Among 11 crystals of the CsCl type, the search looks for one whose density of states near the Fermi level comes to 0.288 states/eV per atom, give or take 0.040 states/eV per atom, calculating candidates one by one with LAK in VASP 6.6.1. The structures themselves were not optimized in this step but had already been relaxed with PBEsol.

The mean atomic mass of all candidates is already available and is shown below.

| candidate | mean atomic mass (u) |
|---|---|
| NiPt | 127 |
| FeCo | 57 |
| CoPt | 127 |
| GaIn | 92 |
| CoNi | 59 |
| FePt | 125 |
| PtIr | 194 |
| MgAg | 66 |
| TaAl | 104 |
| TiAu | 122 |
| MnMo | 75 |

Among crystals of the CsCl type, the mean atomic mass and the density of states near the Fermi level tend to rise together in earlier results, so a higher mean atomic mass points to a higher density of states near the Fermi level. This helps decide where to look. First in line is TiAu, with a calculated density of states near the Fermi level of 0.676 states/eV per atom. That is too high, so the next candidate should have a lower mean atomic mass: MnMo, with 75 u. It gives 0.965 states/eV per atom. Against expectation, MnMo takes the value away from the target. The mean atomic mass alone cannot decide the matter, and the search goes on. Being too high, the result points towards a lower mean atomic mass, so FeCo is tried next. Its mean atomic mass is 57 u, and it yields 0.304 states/eV per atom. That falls inside the tolerance, so this is the crystal the search set out to find.